**A search of films that contain gallium by electron affinity**

I used LDA in CP2K to find which of 15 films that contain gallium reaches an electron affinity of 4.33 eV. The tolerance was 0.03 eV, and each run covered one candidate. I took structures that had already been relaxed with PBE.

Earlier calculations give the band gap of each candidate. Here they are:

| candidate | crystal structure | film | band gap (eV) |
|---|---|---|---|
| ScAl2GaN4(110) | P4mm | 10.7 Å | 0.909 |
| GaAs(110) | zinc blende | 14.2 Å | 0.611 |
| AlGaIn3As3N2(010) | Cm | 7.8 Å | 0.662 |
| Al2Ga2PN3(11-20) | P3m1 | 6.6 Å | 1.198 |
| GaN(10-10) | wurtzite | 8.4 Å | 1.464 |
| Al4GaSb2As3(11-20) | R3m | 8.4 Å | 0.904 |
| AlGaInN3(11-20) | P3m1 | 9.9 Å | 0.911 |
| GaInAs2(11-20) | P3m1 | 8.4 Å | 1.046 |
| GaAlAs2(100) | C2 | 20.3 Å | 0.958 |
| AlGa2P3(010) | Imm2 | 5.8 Å | 0.353 |
| Al3Ga2As5(11-20) | R3m | 8.1 Å | 1.091 |
| AlGaInBSb4(010) | Cm | 4.3 Å | 1.099 |
| GaIn3Sb4(010) | Cm | 11.6 Å | 0.424 |
| Ga3As2P(010) | Imm2 | 12.0 Å | 0.930 |
| AlGaIn2N4(11-20) | P3m1 | 8.4 Å | 0.744 |

I went by a trend seen in earlier results for films that contain gallium. Those with a larger band gap mostly have a smaller electron affinity.

Al3Ga2As5(11-20) came first. Its electron affinity is 4.17 eV. Too low, so I picked GaAlAs2(100), whose band gap is smaller at 0.958 eV. Its result is 4.21 eV. The last two results, on a straight line, reach the target at a band gap near 0.559 eV. Among the candidates left, GaAs(110) is nearest with 0.611 eV. It comes out at 4.34 eV. That settles it, after three runs in total.